**Volume per atom of Si2CO6 (C2) as a function of strain along [010] under uniaxial stress**

This section determines the strain along [010] under uniaxial stress for which the volume per atom of Si2CO6 (C2) is 9.99 Å³ within 0.01 Å³. All runs use LDA in VASP. Runs are available at -2.4, -1.2, 0, +1.2 and +2.4 % and at no intermediate or further settings.

The first calculation is done at 0 % and gives 10.05 Å³. So far the result is too high. From physics, stretching a crystal usually gives it more volume. Accordingly, -2.4 % was run next, and it gave 9.93 Å³. From the last two runs, a linear estimate gives roughly -1.2 %. The next run is therefore at -1.2 %, the nearest possible setting, and gives 9.99 Å³. This meets the target within the tolerance. The search stops here, with three runs made in total.